### How I found the biaxial strain in the (001) plane for a chosen band gap in Zn5TeSeS3 (Imm2)

I searched for the biaxial strain in the (001) plane at which the band gap of Zn5TeSeS3 (Imm2) comes to 1.040 eV, with a tolerance of 0.007 eV, running PBEsol in VASP. I can only run the calculations at -1.5, -1, -0.5 and 0 %, so the answer has to come from one of those settings.

First I tried 0 %. That gives 1.085 eV. With the first run placed at one end of the range of settings and its result too high, all remaining candidates lie on a single side. Among them, -0.5 % comes next, and it gives 1.038 eV.

That meets the target within the tolerance, after two runs. Between the runs, an interpolation puts exactly 1.040 eV at about -0.479 %.